Locating a specified Young's modulus among crystals that contain lanthanum

For 10 crystals that contain lanthanum, the Young's modulus is calculated with PET-OMat-S in UPET 0.3.1, candidate by candidate, until one reaches 90 GPa within 6 GPa. Earlier calculations give the mean nearest-neighbour distance of each candidate, listed below.

| candidate | mean nearest-neighbour distance (Å) |
|---|---|
| LaGdH6 (R-3m) | 2.30 |
| NaLaPt10 (P6/mmm) | 2.76 |
| La4AlFe3O12 (Im-3m) | 2.10 |
| La2AlCo2As (P4mm) | 2.63 |
| LaCeH6 (R-3m) | 2.36 |
| LaEuP2O8 (I-4m2) | 1.71 |
| La6AlSb (P4/mmm) | 3.52 |
| La2AlFeO6 (C2/m) | 2.03 |
| LaInAs (I4_1md) | 2.94 |
| La2AuPt3SiSn3 (P1) | 2.69 |

The choice of candidate follows a trend from earlier results for crystals that contain lanthanum: where the mean nearest-neighbour distance is larger, the Young's modulus is mostly lower.

The first candidate is La2AlCo2As, with a Young's modulus of 63 GPa.

To raise the result, the search moves to a smaller mean nearest-neighbour distance, choosing LaCeH6 (2.36 Å). Its result is 68 GPa.

Since the value is below the target, a crystal with a smaller mean nearest-neighbour distance is chosen next. This is LaGdH6, at 2.30 Å, and it gives 92 GPa.

The value meets the target 90 GPa within the tolerance, so this crystal is the result of the search.